Screening point defects in crystals that contain sulfur by change in volume per atom

Goal of this workflow: among 13 point defects in crystals that contain sulfur, find one whose change in volume per atom is within 0.20 % of 1.48 %. The candidates are calculated one at a time in Quantum ESPRESSO at the rev-vdW-DF2 level.

For reference, the candidates and their distances to the site's neighbours from earlier calculations are:

```
candidate   crystal structure                                             defect  mean distance to neighbours (Å)
GeSb2Te3S                 R3m                         Bi-doped, cell of 28 atoms                            3.147
GeS                      Pnma  6.25% Br, +1.2% biaxial strain in the (100) plane                            2.861
PbSnS3                    R3m   25% In, +0.8% biaxial strain in the (0001) plane                            2.530
TiMoTe2S2                P3m1                          P-doped, cell of 24 atoms                            2.431
VMo3Te6S2                Pmm2                                           16.7% Bi                            2.908
GeSb2Te2S2                R3m                         Pb-doped, cell of 28 atoms                            3.046
Pt3Se5S                  P3m1                                             20% Sb                            2.630
Pb4Se3S                  Pmm2                                            16.7% I                            3.226
TaMoSeS3                 P3m1                                           16.7% As                            2.803
TiSn2Se3S3               P3m1                                             25% Bi                            2.800
WMoS4                    Pmma                          P-doped, cell of 24 atoms                            2.424
TaMoS4                  P-6m2                         As-doped, cell of 24 atoms                            2.647
Sn5Se7S3                 P3m1                                            14.3% P                            2.546
```

In earlier results for point defects in crystals that contain sulfur, the change in volume per atom was mostly larger where the distance to the site's neighbours was larger. We use that to pick the next candidate.

To begin, we calculate P-doped WMoS4 and obtain -0.95 %. The result is below the target. Next is TiSn2Se3S3 with 25% Bi, whose distance to the site's neighbours is larger at 2.800 Å, and it comes out at 1.29 %. The result lies within the tolerance, which makes this crystal the answer.